Screening films that contain silicon for a target work function

Which of 12 films that contain silicon has a work function of 4.973 eV, within 0.050 eV? To find out, the work function is calculated with r2SCAN in VASP, one candidate at a time. The following table lists the mean nearest-neighbour distance of the candidates, known from earlier calculations.

| candidate | crystal structure | film | mean nearest-neighbour distance (Å) |
|---|---|---|---|
| Ni2MoSi3(11-20) | R3m | 5.6 Å | 2.299 |
| TiIrSi2(010) | Pmc2_1 | 9.3 Å | 2.390 |
| ZrTiSi4(001) | P2/c | 4.3 Å | 2.460 |
| RuMoSi(110) | half-Heusler | 8.1 Å | 2.422 |
| PtSi(010) | Pnma | 7.2 Å | 2.370 |
| LaNi2Si(11-20) | R-3m | 8.0 Å | 2.454 |
| TiWSi2(100) | Pmn2_1 | 6.0 Å | 2.448 |
| NiRu2Si2Ge(110) | P4/mmm | 6.3 Å | 2.444 |
| HfTiSiGe(010) | P2_1/m | 3.7 Å | 2.580 |
| CoNiSi4(11-20) | R-3m | 3.8 Å | 2.275 |
| Ti2SiGe(100) | Pmn2_1 | 9.2 Å | 2.494 |
| CoPtSi2(010) | Pmc2_1 | 11.8 Å | 2.277 |

The search is guided by earlier results for films that contain silicon, in which a larger mean nearest-neighbour distance usually came with a smaller work function.

First up is HfTiSiGe(010), which gives 4.096 eV.

The result lies below the target. We move to a crystal with a smaller mean nearest-neighbour distance, TiIrSi2(010) (2.390 Å), and get 4.788 eV.

The last two results, taken along a straight line, suggest a mean nearest-neighbour distance of about 2.339 Å. Among the remaining candidates, PtSi(010) with 2.370 Å lies closest. Its result is 4.944 eV.

This is the crystal the search was looking for, found after three runs.